We calculate the minimum direct gap of 8 crystals of space group Aem2 one after another, with PBEsol in VASP 6.6.1, until one lands within 0.100 eV of 0.775 eV.

Earlier calculations supply the volumes per atom listed here for all candidates.

| candidate | volume per atom (Å³) |
|---|---|
| GaInHgS4 | 23.4 |
| GaH3NF3 | 9.0 |
| ZnIn2Se4 | 26.5 |
| GaInHgSe4 | 26.5 |
| In2CdSe4 | 28.2 |
| LaLuMgO4 | 12.7 |
| GaInHgTe4 | 32.7 |
| LiGaTeS | 24.3 |

Earlier results for crystals of space group Aem2 show a trend: as the volume per atom grows, the minimum direct gap mostly falls. This trend steers the choice of the next candidate.

The search begins with GaH3NF3, whose minimum direct gap is 5.537 eV. The result exceeds the target. We move to a larger volume per atom and pick ZnIn2Se4 (26.5 Å³), which gives 0.845 eV. The value falls within the tolerance, which makes this the crystal the search looks for.